We search for the biaxial strain in the (110) plane that brings the density of BaTiO3 (P4mm) to 5.476 g/cm³ within 0.010 g/cm³, using PBE in VASP 6.6.1. Runs are available at 0, +1, +2 and +3 % and at no other setting.

At 0 %, the first calculation yields 5.735 g/cm³. The value so far is too high. Since stretching a crystal usually lowers its density, the search moves to +2 %, which gives 5.563 g/cm³. A straight line through the last two runs reaches the target at about +3.0 %. The nearest available setting, +3 %, gives 5.479 g/cm³. This falls inside the tolerance, and no further run is needed.